Finding the strain along [001] under uniaxial stress that gives VMo2S4 (C2/m) the density we want

We want to find the strain along [001] under uniaxial stress at which VMo2S4 (C2/m) has a density of 5.712 g/cm³, give or take 0.004 g/cm³. To get there, we run PBEsol in VASP 6.6.1. Keep in mind that the choices are -1.2, 0, +1.2 and +2.4 %. We can't do a run at any other setting.

First try: 0 %, which gives 5.743 g/cm³. So far the result is too high. The physics helps here: stretching a crystal usually lowers its density. Following that, we pick +1.2 %, which comes out at 5.713 g/cm³. That lands inside the tolerance around the target of 5.712 g/cm³, so we stop.